This section traces a search for the biaxial strain in the (001) plane at which the density of PdPt (P4/mmm) equals 16.914 g/cm³, within 0.010 g/cm³, based on EAM calculations performed in LAMMPS. Calculations are available only at the following settings: -0.75, 0, +0.75 and +1.5 %.

Starting at +1.5 %, the result is 16.839 g/cm³.

The current value is too low, and the physics offers a clear guide here: stretching a crystal usually lowers its density. Following this, the search turns to +0.75 %, where the value is 16.908 g/cm³. This meets the target of 16.914 g/cm³ within the tolerance, which concludes the search after two runs.